For In2CuAuTe4 (I-4) I looked for the share of In replaced by Al that gives a density of 6.54 g/cm³, accepting a deviation of up to 0.03 g/cm³. The calculations were done with PBEsol in VASP. For this check, calculations are possible at 0, 25, 50, 75 and 100 % only, and I cannot add intermediate settings.

A first calculation at 100 % yields 6.08 g/cm³. I began at one end of the available settings. The value was too low, so the only settings left to try were on one side, and I continued with 75 %. It gave 6.25 g/cm³. From the last two runs, a linear estimate points to about 32 %, so I chose 25 % as the nearest available setting. It gives 6.54 g/cm³. The result is within tolerance of the target, so no further runs are needed. Total: three runs.

The table below lists every run described above, in the order I made them.

```
share replaced (%)  density (g/cm³)
100                            6.08
75                             6.25
25                             6.54
```